We search 12 crystals of three elements for one with a minimum direct gap of 3.4 eV, within 0.1 eV, and calculate the minimum direct gap with PBEsol in VASP for one candidate at a time.

Each candidate comes with a known mean atomic mass, listed below.

| candidate | structure | mean atomic mass (u) |
|---|---|---|
| LiSbTe2 | R-3m | 96 |
| MnZnO3 | R32 | 34 |
| Hf2SnO6 | I4/mmm | 64 |
| BaSnTe2 | R-3m | 128 |
| GaInN2 | Pna2_1 | 53 |
| ZrGe3O8 | Cm | 36 |
| ZnGeN2 | R-3m | 42 |
| MnRh2O4 | spinel | 46 |
| AlGa3O6 | R3 | 33 |
| Al5AsP4 | R3m | 33 |
| Mg3AsP | Pmm2 | 36 |
| LiGaS2 | P-3m1 | 35 |

The search relies on earlier results for crystals of three elements, in which a higher mean atomic mass mostly comes with a smaller minimum direct gap.

Our first calculation, for LiSbTe2, yields a minimum direct gap of 0.7 eV.

The last value lies below the target, so the next candidate needs a lower mean atomic mass. We choose AlGa3O6 (33 u), which gives 3.5 eV.

The result identifies this crystal as the one sought, which completes the search.